**Screening crystals that contain iron by density**

The question is which of 16 crystals that contain iron reaches a density of 8.367 g/cm³, to within 0.200 g/cm³. Each candidate is calculated separately with MACE-MPA-0, using MACE 0.3.16.

The table below lists the mean atomic mass of each candidate, which is already known.

| candidate | structure | mean atomic mass (u) |
|---|---|---|
| FeSiGe | Fmmm | 52.2 |
| Zr2FeCo3 | R-3m | 69.2 |
| Fe3CoB4 | Pmn2_1 | 33.7 |
| CrFe2CoNi8 | P4/mmm | 57.7 |
| MnFeMo2 | P4/mmm | 75.7 |
| TiFe2SnH2 | Amm2 | 46.7 |
| FeNiC2O6 | R-3 | 23.5 |
| Sc3Zr2HfFeTe2 | Pm | 89.7 |
| CrFeB7C | Pm | 19.6 |
| Ta4FeTe4Se4 | F-43m | 123.5 |
| Fe6CoNi | P4/mmm | 56.6 |
| GaFeO3 | R32 | 34.7 |
| Fe3Ni4Pd4Pt | Pmm2 | 85.3 |
| FeNi | Pmma | 57.3 |
| InFeO3 | P6_3/mmc | 43.7 |
| LaSc2FeO6 | I-42m | 38.1 |

The choice is guided by earlier results for crystals that contain iron. In these, the crystals with a higher mean atomic mass mostly also have a higher density.

The first candidate is Fe6CoNi. Its density comes out as 7.987 g/cm³.

The result is below the target. The next choice is a crystal with a higher mean atomic mass: CrFe2CoNi8, at 57.7 u. It gives 8.585 g/cm³.

The value exceeds the target, so a crystal with a lower mean atomic mass comes next. For FeNi, with 57.3 u, the result is 8.339 g/cm³.

This result is within the tolerance, so this is the crystal being sought.